We searched for the strain along [100] under uniaxial stress that gave NiO (P4_2/mmc) a uniaxial stress of −2.10 GPa, within 0.50 GPa. The calculations used PBEsol in VASP. We could run the calculations at -2, -1, +1 and +2 % and at no other settings.

We started at +2 %. The result was 4.46 GPa. The current value was too high. The next step followed from the fact that more stretching needs more tensile stress. We chose +1 %. It gave 2.28 GPa. We drew a straight line through the last two results. It hit the target near −1.0 %. We ran the closest setting, −1 %, and got −2.34 GPa. The result was close enough to the target of −2.10 GPa. The search ended after three runs.